**Finding the biaxial strain in the (001) plane that gives Sr2ZrTiO6 (I4/m) a chosen band gap**

For Sr2ZrTiO6 (I4/m), we look for the biaxial strain in the (001) plane at which the band gap comes to 2.597 eV, within 0.007 eV. Each run is a calculation with PBE in VASP. Calculations are available only at the following settings: -0.75, 0, +0.75 and +1.5 %.

The first run, at +1.5 %, gives 2.520 eV. Since the first run already sat at one end of the range of settings and its value was too low, the remaining candidates all lie on one side of it. Of these, 0 % comes next, and it gives 2.601 eV. The result lies within the tolerance, so no further runs are needed. An interpolation between the runs places a value of exactly 2.597 eV at roughly +0.074 %.